We want the biaxial strain in the (001) plane that brings the density of AlGa2As2P (Imm2) to 4.189 g/cm³, give or take 0.005 g/cm³. Calculations with PBE, run in Quantum ESPRESSO 7.5, are used to find it. Only -1, -0.5, 0, +0.5 and +1 % are on offer as run settings.

At 0 % the calculation returns 4.238 g/cm³.

Current result too high. Physically, stretching a crystal usually lowers its density. That points towards +1 %, which returns 4.192 g/cm³. That is near enough to 4.189 g/cm³. Search finished after two runs.